## Setting the biaxial strain in the (010) plane to match a wanted minimum direct gap for NaLiB2F8 (Amm2)

We want to find the biaxial strain in the (010) plane at which NaLiB2F8 (Amm2) has a minimum direct gap of 10.665 eV, give or take 0.009 eV. The runs use HSE06@PBE in GPAW. The geometries going into these calculations come from a prior relaxation with PBEsol. Calculations are possible at -1, -0.5, 0, +0.5 and +1 %, and at no other settings.

Our first setting is +1 %, which gives 10.620 eV.

With the first run at the end of the range already too low, every remaining candidate lies on one side. The workflow picks 0 % and obtains 10.708 eV.

The last two results, joined by a straight line, point to about +0.49 %. Running at the nearest available setting, +0.5 %, gives 10.665 eV.

This is within the tolerance of the target, so the search stops here.